## Matching a set effective hole mass within crystals of three elements

Target: an effective hole mass of 0.615 mₑ, give or take 0.020 mₑ. Candidates: 11 crystals of three elements. Method: r2SCAN+D3(BJ) in VASP 6.6.1, one crystal per run. Before these calculations, the structures had been relaxed with PBE+D3(BJ). Earlier calculations give the minimum direct gap for each candidate, as follows.

```
candidate  structure  minimum direct gap (eV)
SnPb3I8         P2/m                     2.33
Zn2AsI           R3m                     0.79
GaInS2           R3m                     1.37
GaIn3Se4        P3m1                     0.73
BiSb3S6          R3m                     0.45
Al2TeSe          R3m                     1.81
ZnSiN2           R3m                     1.08
ZnSn3O4         Pmm2                     1.93
AlAuSe2       Pmn2_1                     0.64
Ga3P3H2          R3m                     1.78
BiTeCl        P6_3mc                     1.50
```

The choice is guided by earlier results for crystals of three elements, in which a larger minimum direct gap mostly meant a larger effective hole mass. We start with GaInS2, which gives 0.356 mₑ. Since that is too low, we pick a crystal with a larger minimum direct gap, namely ZnSn3O4 at 1.93 eV. It gives 0.628 mₑ. That matches the target of 0.615 mₑ, so this crystal is the one, found after two runs.